## Finding the strain along [001] under uniaxial stress that gives Ga3As2P (Cm) a target transverse strain

Which strain along [001] under uniaxial stress brings the transverse strain of Ga3As2P (Cm) to -0.38 % within 0.07 %? PBE+D3(BJ) runs in GPAW decide it. Runs are possible only at -2.4, -1.2, +1.2 and +2.4 %.

At -2.4 % the result is 0.71 %. A crystal that is stretched in one direction usually shrinks across it. With the value too high, this points to +1.2 %, which gives -0.34 %. The target of -0.38 % is met within tolerance, so the search stops here.